Target ionisation energy: a search among films with (11-20) faces that contain germanium

Search over 8 films with (11-20) faces that contain germanium. Target ionisation energy: 5.627 eV within 0.040 eV. Each candidate is a separate r2SCAN calculation in GPAW 26.7.0. The input structures had been relaxed with PBE first. Known band gaps from earlier calculations, listed by candidate:

```
candidate        crystal structure                     film  band gap (eV)
SiGe(11-20)               wurtzite          5.9 Å, H-capped          2.455
CdGe2Te3(11-20)                  –  13 Å, Cd at the surface          0.641
BeGeAsP(11-20)                 R3m                    9.5 Å          0.216
Ge2PbTe3(11-20)                  –  13 Å, Pb at the surface          0.678
SiGe3(11-20)                  P3m1          4.0 Å, H-capped          2.912
Ge(11-20)                      R-3          7.5 Å, H-capped          1.240
Ge2SnTe3(11-20)                  –  13 Å, Sn at the surface          0.321
GeTe(11-20)                      –  13 Å, Ge at the surface          0.827
```

Known trend for films with (11-20) faces that contain germanium: band gap and ionisation energy mostly rise together. The choice of candidates follows this.

1. The first candidate is Ge(11-20). Its ionisation energy comes out as 4.844 eV.
2. The value is too low, so the search moves to a larger band gap. SiGe3(11-20) has 2.912 eV, and its result is 5.646 eV.

SiGe3(11-20) meets the target with 5.646 eV. The search took two runs.